For MoC (WC type), the pressure that gives a basal-plane Drude plasma energy of 4.461 eV, within 0.010 eV, is sought with PBEsol calculations in ABINIT. Runs can be made at 0, 5, 10, 15 and 20 GPa and at no other settings.

Starting at 10 GPa gives 4.545 eV. The value exceeds the target, and the right direction is not yet clear. At 15 GPa, the result is 4.595 eV. The last two runs, joined by a straight line, point to about 1.6 GPa. 0 GPa is the closest available and gives 4.436 eV. One side of the target is at 0 GPa, the other at 10 GPa. The run at 5 GPa, between them, gives 4.491 eV. Neither 0 GPa nor 5 GPa gives a result within tolerance of the target, 4.461 eV, although the target lies between their results. The nearer one is 0 GPa (4.436 eV). By a straight line between the two, the target would be reached at about 2.3 GPa.

The runs above, in sequence:

| pressure (GPa) | basal-plane Drude plasma energy (eV) |
|---|---|
| 10 | 4.545 |
| 15 | 4.595 |
| 0 | 4.436 |
| 5 | 4.491 |